A wanted maximum atomic spin moment for Fe3Ni2Pd (C2/m) by adjusting the biaxial strain in the (001) plane

The aim is the biaxial strain in the (001) plane at which Fe3Ni2Pd (C2/m) has a maximum atomic spin moment of 2.773 μB, to within 0.005 μB. Calculations use WC in SIESTA 5.4.2. The structures used here had earlier been relaxed with PBEsol. Only the settings -2, -1, 0, +1 and +2 % are available for calculation, and no values in between can be run.

First, 0 %: the run gives 2.797 μB. That lies above the target. To find the direction, a second run is made at −2 %, and it gives 2.747 μB. A linear estimate puts the target at roughly −1.0 %, so the next run is at −1 %, the closest setting. It gives 2.770 μB. This is within the tolerance. The search is complete after three runs.